At which biaxial strain in the (001) plane does the band gap of Ga2O3 (C2/m) reach 2.454 eV, within 0.010 eV? We answer this with LDA calculations in GPAW. These calculations start from structures relaxed with r2SCAN. The calculations can be set up for the following settings and no others: -3, -2, -1 and 0 %.

Starting at -3 % gives 2.524 eV. The first result, taken at an end of the range, was too high. This leaves only one direction open. Running with -2 % gives 2.449 eV. The result lies within the tolerance, and the target of 2.454 eV is met after two runs. For exactly 2.454 eV, interpolation between the runs gives a setting of about -2.07 %.